Calculations with the unnamed plane-wave code at the HSE06 level are used to find the thickness of a film with (100) faces at which Al2CuAgTe4 (I-42m) has a band gap of 1.449 eV ± 0.008 eV. Runs exist for 6.1, 9.1, 12.1 and 15.2 Å only. Other settings are not covered.

The search starts at 12.1 Å, which gives 1.383 eV. Below target, direction unknown. Next run at 15.2 Å: 1.289 eV. Wrong direction. Next run at 9.1 Å, on the opposite side: 1.424 eV. The previous step was too small. Going further, to 6.1 Å, gives 1.444 eV. This value meets the target within the tolerance, and the search is finished after four runs.